Selection from crystals that contain oxygen by Sommerfeld coefficient

This search targets a Sommerfeld coefficient of 3.25 mJ/(K²·mol of atoms), within 0.20 mJ/(K²·mol of atoms), among 16 crystals that contain oxygen. Each candidate is calculated separately with PBEsol+DMFT in w2dynamics 1.1.5 on the bands of Quantum ESPRESSO 7.5. Prior relaxation of the structures used r2SCAN. DMFT describes the paramagnet at 600 K.

Below, each candidate is given with its quasiparticle mass enhancement from prior calculations.

| candidate | structure | mass enhancement |
|---|---|---|
| Mg2Ti3GaO8 | R-3m | 2.0 |
| Zr5TiO6 | P-6 | 1.1 |
| Ba2HfNbO6 | Fm-3m | 1.4 |
| BaRuO3 | cubic perovskite | 2.3 |
| NiBiO3 | Imma | 2.7 |
| Sr2Cu3O5 | Cmmm | 3.1 |
| NbPbO3 | cubic perovskite | 1.2 |
| NiAsO4 | I4_1md | 3.4 |
| Sr2CuSO2 | Immm | 1.0 |
| Ga3WMo2O12 | C2/m | 1.5 |
| TiRuO4 | P2_1/c | 2.5 |
| RuPbO3 | P6_3/mmc | 2.0 |
| Ta3NbO5 | Cm | 1.0 |
| BaMoO3 | cubic perovskite | 1.6 |
| IrRuO4 | P-42_1m | 1.2 |
| BaSrCuO3 | Pmmn | 1.6 |

Earlier results for crystals that contain oxygen show that a larger quasiparticle mass enhancement mostly goes with a larger Sommerfeld coefficient, which guides the choice of candidates.

The search begins with TiRuO4. Its calculated Sommerfeld coefficient is 5.13 mJ/(K²·mol of atoms). Too high: the next candidate needs a smaller quasiparticle mass enhancement. BaSrCuO3, at 1.6, yields 0.52 mJ/(K²·mol of atoms). The result falls short of the target. We turn to BaRuO3, whose quasiparticle mass enhancement is larger at 2.3, and obtain 7.47 mJ/(K²·mol of atoms). The result exceeds the target. We turn to Mg2Ti3GaO8, whose quasiparticle mass enhancement is smaller at 2.0, and obtain 3.27 mJ/(K²·mol of atoms). After four runs, this crystal is identified as the one sought.